## Controlling the band gap of SnS2 (CdI2 type) through the number of layers

A search was made for the number of layers at which the band gap of SnS2 (CdI2 type) equals 1.121 eV to within 0.020 eV, using LDA as implemented in CP2K 2026.2. Only the settings 1, 2, 3 and 4 layers can be examined, as the runs are restricted to these values.

The first calculation, at 3 layers, gives 1.232 eV. This is too high, and a single run does not show in which direction to move, so a second calculation is made at 2 layers. It gives 1.354 eV. The previous step went the wrong way, so the setting was moved in the opposite direction, to 4 layers, where the value is 1.119 eV. This is close enough to the target of 1.121 eV, and the search ended after three runs.